Which of 12 crystals of space group P6_3/mmc has a minimum direct gap of 3.24 eV, within 0.10 eV? To find out, we calculate the minimum direct gap of one candidate after another with vdW-DF-cx in SIESTA. For each candidate, the mean nearest-neighbour distance is already known from previous calculations. The values are:

```
candidate	mean nearest-neighbour distance (Å)
Na3Sb	3.140
WTe2	2.748
NaNbSe2	2.709
MgCl2	2.446
GaAgO2	2.036
InTe	2.833
InS	2.554
WSe2	2.559
InCuO2	1.933
K3P	3.281
BN	1.459
MoSe2	2.551
```

The choice of candidates is guided by earlier results for crystals of space group P6_3/mmc, in which a larger mean nearest-neighbour distance mostly came with a smaller minimum direct gap.

1. We start with WSe2, which gives 1.55 eV.
2. To bring the value up, we go to a smaller mean nearest-neighbour distance. The candidate InCuO2, at 1.933 Å, gives 0.57 eV.
3. Against expectation, the result for InCuO2 is further off. The mean nearest-neighbour distance is only a rough guide, and the search proceeds. To bring the value up, we go to a smaller mean nearest-neighbour distance. The candidate BN, at 1.459 Å, gives 3.18 eV.

It matches the target of 3.24 eV within the tolerance, and the search stops after three runs.